Among 10 crystals of space group P3m1, which one has a maximum zone-centre phonon frequency without LO shift of 276.10 cm⁻¹, within 20.00 cm⁻¹? We calculate the maximum zone-centre phonon frequency without LO shift one candidate at a time with PET-OMAD-S in UPET 0.3.1. We already know the mean atomic mass of all the candidates:

| candidate | mean atomic mass (u) |
|---|---|
| MgCd5Te3Se3 | 101 |
| Hg3Te2S | 148 |
| HgBiS2 | 118 |
| YSc2Al3N6 | 29 |
| Nb6WAs5C2 | 81 |
| HfMoCO | 76 |
| Al2GaBiAs2 | 80 |
| ZrNb2Mo3N6 | 54 |
| HfV2SiC4 | 45 |
| AlGa2BN4 | 29 |

What guides the choice is a trend in earlier results for crystals of space group P3m1: where the mean atomic mass is higher, the maximum zone-centre phonon frequency without LO shift is mostly lower.

1. Beginning with AlGa2BN4, we get a maximum zone-centre phonon frequency without LO shift of 1096.73 cm⁻¹.
2. The value lies above the target. A crystal with a higher mean atomic mass should help, so Hg3Te2S (148 u) is next, giving 238.69 cm⁻¹.
3. We're below the target, so we pick HgBiS2, whose mean atomic mass of 118 u is lower. That gives 276.93 cm⁻¹.

That matches the target of 276.10 cm⁻¹, so this is the crystal the search was after.